## Finding the strain along [111] under uniaxial stress that gives LiH (rock salt) the wanted uniaxial stress

The question addressed here is at which strain along [111] under uniaxial stress the uniaxial stress of LiH (rock salt) reaches 0.9 GPa, within 0.2 GPa, and calculations with Quantum ESPRESSO at the PBE level are used to answer it. Because runs can be performed only at -2, -1, +1 and +2 %, the discussion that follows is confined to these settings.

The first run, at -1 %, gives -1.0 GPa. The result so far was too low, and since more stretching needs more tensile stress, the next run used +1 %, which gave 1.0 GPa.

This lies within the tolerance, and the search ended there. Exactly 0.9 GPa would, by interpolation between the runs, be attained near +0.90 %.